Task: find the biaxial strain in its plane that gives InClO (single layer) a minimum direct gap of 4.75 eV, within 0.01 eV. The answer comes from GLLB-SC calculations done in GPAW. The structures come from an earlier relaxation with PBE. Runs can only be done at -1.2, 0, +1.2 and +2.4 %.

The first setting is 0 %, and it gives 4.96 eV. The value is too high. With only one run the direction is unknown, so the next run is at +2.4 %. It gives 4.76 eV. This result is close enough to the target, so no further run is needed.